Here it is shown how the pressure can be found at which the lattice parameter a of ZrW2Mo (P2/m) equals 2.7747 Å to within 0.0080 Å. Each run is a calculation with PBE in VASP 6.6.1. For this question, the settings at which runs can be carried out are 0, 5, 10 and 20 GPa, and no others.

To begin with, a calculation is made at 10 GPa. It gives 2.7989 Å.

So far the result is too high. It is known that pressure usually shortens the lattice parameters. Accordingly, 20 GPa is tried next, and 2.7607 Å is obtained.

The target of 2.7747 Å lies between the results for the neighbouring settings 10 GPa and 20 GPa, but neither result is within the tolerance. No setting meets the target. The closest is 20 GPa, with 2.7607 Å. A straight line between the two results reaches the target at about 16.3 GPa.